Using r2SCAN in the unnamed code, we search for the strain along [0001] under uniaxial stress at which the band gap of K4TaSbO6 (P3) equals 3.57 eV within 0.01 eV. Keep in mind that runs exist for -4.5, -3, -1.5 and 0 % only.

The calculation at -3 % comes out at 3.60 eV. That is too high. One run does not show which way to go, so the second run is at 0 %. It gives 3.52 eV. A straight line through the last two runs reaches the target at about -1.9 %. The nearest available setting is -1.5 %, which gives 3.57 eV. That is close enough to the target of 3.57 eV, and we stop after three runs.

All runs so far are summarised below, listed in the order in which they were made.

| strain (%) | band gap (eV) |
|---|---|
| -3 | 3.60 |
| 0 | 3.52 |
| -1.5 | 3.57 |